Calculations with VASP at the PBE level are applied to 15 crystals that contain indium, one at a time, to find a crystal whose mean nearest-neighbour distance is 3.02 Å within 0.04 Å. Listed below is the known mean atomic mass of each candidate crystal.

\begin{tabular}{lrr}
\hline
candidate & structure & mean atomic mass (u) \\
\hline
Al2In3Sb5 & I-4m2 & 100.7 \\
YInAu2 & Heusler & 149.4 \\
V2InC & P6\_3/mmc & 57.2 \\
GaInSb2 & P3m1 & 107.0 \\
InCuAg4Sn2 & Pm & 105.9 \\
InCu7O4 & R-3m & 52.0 \\
AlGa3In4PN7 & Pm & 51.5 \\
Y2AlGa3In2N8 & Pm & 47.2 \\
TaIn3 & Fm-3m & 131.4 \\
Ga2InN3 & R3 & 49.4 \\
AlInSe3 & R-3c & 75.7 \\
Li7InO4 & C2/m & 18.9 \\
KInRh & half-Heusler & 85.6 \\
Ga3In2As3P2 & Imm2 & 72.6 \\
Al2GaInO6 & R3 & 33.5 \\
\hline
\end{tabular}

Since earlier results for crystals that contain indium show that those with a higher mean atomic mass mostly have a larger mean nearest-neighbour distance, the mean atomic mass of each candidate offered a guide to where its mean nearest-neighbour distance would lie.

The search starts with InCu7O4, for which the calculation gives 1.91 Å.

Since the target is undershot, the next candidate is YInAu2, whose mean atomic mass is higher at 149.4 u, and it returns 3.03 Å.

As this result meets the target within the tolerance, this crystal is the one being looked for, and the search was complete after two runs.